# Finding the share of Fe replaced by Mn that gives Fe2P (P4/nmm) the wanted maximum atomic spin moment

Our question is this: which share of Fe replaced by Mn brings the maximum atomic spin moment of Fe2P (P4/nmm) to 2.452 μB, to within 0.040 μB? To find out, we run calculations with PBE in GPAW 26.7.0. One practical point before we go on: calculations can be done only at 0, 6.25, 12.5 and 25 %.

The first run, at 0 %, gives 1.776 μB. Here is what we know so far: the first run used the end of the range, and its value is too low. The remaining settings all lie on one side of it. Trying 12.5 % next, we get 2.434 μB. This result is within the tolerance, and we are done after two runs.